Among 11 crystals that contain europium, which one reaches a formation energy of -0.4120 eV/atom, to within 0.1000 eV/atom? Candidates are calculated one by one with PBEsol in VASP 6.6.1. For each candidate, the table below lists the volume per atom from earlier calculations.

| candidate | volume per atom (Å³) |
|---|---|
| SrEuTi2O6 (Fm-3m) | 11.7 |
| CaEuBi (I4/mmm) | 31.9 |
| Ba3EuSi8 (Cmmm) | 23.4 |
| EuHfSO2 (P4/mmm) | 16.7 |
| Eu2Sc2As2C (P-6m2) | 23.1 |
| EuLuV2Se8 (I-4m2) | 27.0 |
| BaEuTi2O6 (P4/mmm) | 12.1 |
| LaEuMn2O6 (P4/mmm) | 11.1 |
| EuAl9CoPd (P-6m2) | 17.7 |
| EuAg3Hg2 (Cmmm) | 21.9 |
| Eu2CuAgAs2 (P-6m2) | 21.2 |

For crystals that contain europium, those whose volume per atom is larger have mostly had a formation energy that is higher as well, according to earlier results. That guides which candidate comes next.

Starting with Eu2CuAgAs2, the formation energy is -0.8295 eV/atom. Since the value is too low, a larger volume per atom is needed. Ba3EuSi8 has 23.4 Å³ and gives -0.4122 eV/atom. So this is the crystal that fits the target of -0.4120 eV/atom. The search ends after two runs.